### Setting the mean nearest-neighbour distance of CsRbBi2F8 (P2/m) through the choice of biaxial strain in the (010) plane

At which biaxial strain in the (010) plane does the mean nearest-neighbour distance of CsRbBi2F8 (P2/m) come to 2.4226 Å, within 0.0007 Å? This is determined with CHGNet 0.3.0 in the chgnet package. The accessible settings are limited to -1, -0.5, 0, +0.5 and +1 %.

A first run at +0.5 % gives 2.4286 Å. −0.5 % is chosen next because the value is too high and stretching a crystal usually moves its atoms apart. It gives 2.4230 Å. The result matches the target of 2.4226 Å within tolerance, and no further runs are needed.